The task is to find the strain along [110] under uniaxial stress at which SrTiO3 (cubic perovskite) has a density of 5.10 g/cm³, within 0.01 g/cm³. I use PET-OMat-S+D3(BJ) in UPET for the calculations. For this exercise, runs are possible at -1, 0, +1 and +2 % only.

My first run, at 0 %, gives 5.07 g/cm³.

The current result is too low. I use the fact that stretching a crystal usually lowers its density to choose the side, and run -1 %. The result is 5.10 g/cm³.

That is close enough to 5.10 g/cm³, and the search ends.